The strain along [010] under uniaxial stress at which ScTaO4 (Cmmm) reaches a given density

To find the strain along [010] under uniaxial stress at which ScTaO4 (Cmmm) has a density of 6.74 g/cm³ (within 0.01 g/cm³), calculations were run with PBEsol using CP2K. The settings covered by the runs are -2, -1, 0, +1 and +2 %. No other settings can be checked with this data.

At +1 %, the first calculation gives 6.80 g/cm³. So far the value is too high. It is known that stretching a crystal usually lowers its density. This points to +2 % as the next setting, and the run there gives 6.74 g/cm³. The result is within the tolerance, so the search stops here.